**A crystal with a set density among crystals of space group P4/nmm**

Which of 11 crystals of space group P4/nmm has a density of 7.7 g/cm³, within 0.2 g/cm³? The density is calculated with LDA in SIESTA, one candidate at a time.

Known mean atomic masses of the candidates:

```
candidate  mean atomic mass (u)
RbLiSe                       57
SrHCl                        41
HfWO4                        71
WMoO6                        47
KMgAs                        46
WSe3                        105
NaMgSb                       56
NaAuSe                      100
GeSnO2                       56
NaFeAs                       51
In2BiF                      114
```

Among crystals of space group P4/nmm, earlier results link a higher mean atomic mass to a higher density in most cases. The search uses this.

The first candidate is WSe3, with a density of 5.5 g/cm³.

This is too low, so the next candidate has a higher mean atomic mass: In2BiF, at 114 u. It gives 7.7 g/cm³.

This crystal is the one sought, and the search ends.